**Selecting crystals of space group R-3m that contain copper by degree of spin polarisation near the Fermi level**

Target: a degree of spin polarisation near the Fermi level of 45.87 % (within 2.00 %) among 9 crystals of space group R-3m that contain copper. Candidates are calculated one at a time with PBE using FLEUR MaX-R8.1. Before these calculations, all structures had been relaxed with PBEsol.

Each candidate with its known mean atomic mass:

| candidate | mean atomic mass (u) |
|---|---|
| Ti4FeCuIr2 | 86.91 |
| CoCu3 | 62.39 |
| NiCu2Ag | 73.41 |
| CoCu2Ag | 73.47 |
| CoCu | 61.24 |
| Co2Ni2Cu | 59.76 |
| Co2Cu3 | 61.70 |
| Ni2Cu3 | 61.60 |
| NiCu3 | 62.33 |

Within crystals of space group R-3m that contain copper, earlier data link a higher mean atomic mass with a lower degree of spin polarisation near the Fermi level in most cases. This guides the choice, and the rule is not applied beyond crystals of space group R-3m that contain copper.

A first calculation for Co2Ni2Cu yields 70.03 %.

Too high: the search moves to a higher mean atomic mass, choosing NiCu2Ag (73.41 u). The result is 10.64 %.

Drawing a straight line through the last two results gives a mean atomic mass near 65.31 u. CoCu3, with 62.39 u, is the closest left and gives 47.10 %.

This crystal is the one that was looked for. No further candidates are checked.